To find a crystal with a volume per atom of 13.576 Å³ within 0.500 Å³ among 11 crystals of four elements, candidates are calculated one after another with r2SCAN in GPAW 26.7.0.

Each candidate comes with a known mean atomic mass, listed here.

\begin{tabular}{lrr}
\hline
candidate & structure & mean atomic mass (u) \\
\hline
YScAlN3 & Imm2 & 33.81 \\
Pd2Bi2TeSe & P2\_1 & 139.56 \\
Zr3WSi2Ge2 & Pm & 82.37 \\
YMg2PC & P4mm & 36.10 \\
K2TaNbO6 & Fm-3m & 44.80 \\
CdSn2Te2Se & P3m1 & 114.00 \\
SrAg4CS & P-6m2 & 80.45 \\
SrGaSnH & P3m1 & 69.27 \\
MgSnSeS & Pmm2 & 63.51 \\
SbAs2Te2S & P-3m1 & 93.14 \\
Ba2ScNbS6 & Fm-3m & 60.49 \\
\hline
\end{tabular}

Within crystals of four elements, those with a higher mean atomic mass have mostly shown a larger volume per atom in earlier results, and the selection follows this rule.

Calculation starts with SbAs2Te2S, whose volume per atom comes out at 24.928 Å³. Since the result exceeds the target, the next choice is YScAlN3, whose mean atomic mass of 33.81 u is lower. It yields 11.594 Å³. A linear estimate from the last two results places the target near a mean atomic mass of 42.63 u. The closest remaining candidate is K2TaNbO6 (44.80 u), which yields 12.687 Å³. Following a straight line through the two latest results, the target lies at a mean atomic mass near 53.74 u, so Ba2ScNbS6 (60.49 u), the nearest remaining candidate, is tried and gives 24.251 Å³. The results so far, read with the rule that directed the search, narrow the mean atomic mass of the wanted crystal to the range from 44.80 u to 60.49 u. No candidate not yet computed falls within it, so the search ends here after four runs. The best approach to the target of 13.576 Å³ was 12.687 Å³, obtained for K2TaNbO6.